The task is to bring the volume per atom of AlN (NiAs type) to 8.53 Å³, within 0.01 Å³, by changing the strain along [11-20] under uniaxial stress. Each run is a PBEsol calculation in Quantum ESPRESSO 7.5. Only a fixed set of settings can be used. These are -0.75, 0, +0.75 and +1.5 %.

We start at 0 %. The result is 8.48 Å³. From physics we know that stretching a crystal usually gives it more volume. The current value is too low, so we move to +0.75 %. The result is 8.53 Å³. That is within the tolerance, so the search stops here.